Selection of crystals of space group I-4m2 by band gap

The search seeks, among 10 crystals of space group I-4m2, one with a band gap of 2.7 eV to within 0.1 eV, calculating each candidate in turn with rSCAN in VASP. Structures had previously been relaxed with PBE.

For each candidate the mean atomic mass is known beforehand:

| candidate | mean atomic mass (u) |
|---|---|
| AlGa4N5 | 38 |
| AlGa4P5 | 46 |
| Na5SrCaP3 | 34 |
| NaAlH4 | 9 |
| TiSnS4 | 49 |
| AlGa4As5 | 68 |
| AlGa4Sb5 | 91 |
| TiMoN | 53 |
| GeBi2Te2S2 | 116 |
| SnBi2Te2S2 | 122 |

Candidates are selected according to a trend among crystals of space group I-4m2: earlier results show that a higher mean atomic mass mostly goes with a smaller band gap.

Starting with TiSnS4, the result is 0.7 eV.

Too low, so the search turns to a lower mean atomic mass, choosing NaAlH4 (9 u), which gives 2.7 eV.

This crystal meets the criterion, and the search concludes after two runs.